We want the biaxial strain in the (001) plane at which Cr2WSi6 (C222) has a density of 6.765 g/cm³. A deviation of up to 0.010 g/cm³ is acceptable. The calculations use PBEsol in VASP. Only the settings -1, 0, +1 and +2 % are open to us.

The starting point is 0 %. There the value is 6.870 g/cm³. At this point the value is too high. A known fact helps here: stretching a crystal usually lowers its density. It points the search toward +1 %. The value for +1 % is 6.771 g/cm³. This falls within the tolerance. No further runs are needed.